The task is to find, among 8 crystals of space group P6_3mc that contain sulfur, one whose band gap is 1.83 eV within 0.05 eV. The band gap comes from r2SCAN+rVV10 calculations in VASP, run for one candidate at a time. These runs start from structures that had already been relaxed with PBE+D3(BJ).

Every candidate has a known mean atomic mass, shown in the following table.

| candidate | mean atomic mass (u) |
|---|---|
| ZrS2 | 51.8 |
| GaS | 50.9 |
| ReSeS | 99.1 |
| MoSeS | 69.0 |
| ZrSeS | 67.4 |
| MoTeS | 85.2 |
| SnS2 | 60.9 |
| HfS2 | 80.9 |

The choice follows a trend seen in earlier results for crystals of space group P6_3mc that contain sulfur: those with a higher mean atomic mass mostly have a smaller band gap. Starting with ZrSeS, the calculated band gap is 0.00 eV. Since the value falls short, a candidate with a lower mean atomic mass comes next. That is GaS (50.9 u), which gives 1.80 eV. That is within the tolerance, so this crystal is the one being looked for.